We searched 9 crystals of space group P-6m2 for a crystal whose maximum zone-centre phonon frequency without LO shift equals 636.0 cm⁻¹ to within 20.0 cm⁻¹, calculating one candidate at a time with PET-OMat-S in UPET.

For all candidates, the mean atomic mass had been determined previously. The values are listed below.

| candidate | mean atomic mass (u) |
|---|---|
| Ti4GaBiC2 | 61.8 |
| LaCeRu2Sn2 | 119.8 |
| CaLiGa | 38.9 |
| NiPtRu2 | 114.0 |
| MgCuO2 | 30.0 |
| TiNb2CN2 | 45.6 |
| Cu2TeSe | 83.4 |
| Ca3SiTe | 55.2 |
| Ta2Nb3C5 | 70.1 |

Among crystals of space group P-6m2, earlier results showed that the maximum zone-centre phonon frequency without LO shift was mostly lower where the mean atomic mass was higher, and candidates were chosen accordingly.

1. Starting with LaCeRu2Sn2, we obtained 194.8 cm⁻¹.
2. The result was too low, so a crystal with a lower mean atomic mass was chosen next: TiNb2CN2, with a mean atomic mass of 45.6 u. It gave 650.2 cm⁻¹.

This crystal met the requirement, and the search ended after two runs.